### Tuning the uniaxial stress of HfSiO4 (I4_1/amd) by strain along [001] under uniaxial stress

The aim was to find the strain along [001] under uniaxial stress at which HfSiO4 (I4_1/amd) attained a uniaxial stress of -2.002 GPa within 0.400 GPa. Calculations were performed with r2SCAN in VASP. Only the settings -1, -0.5, +0.5 and +1 % were available for the calculations.

At -1 %, the initial run resulted in -4.282 GPa.

The result was too low, so the next setting was taken on the side indicated by the relation that more stretching needs more tensile stress. +0.5 % was then calculated, giving 2.011 GPa.

Drawing a straight line through the last two points gave an estimate of about -0.46 %. The nearest available setting was -0.5 %, which gave -2.109 GPa.

This value fell within the tolerance, so the search was concluded after three runs.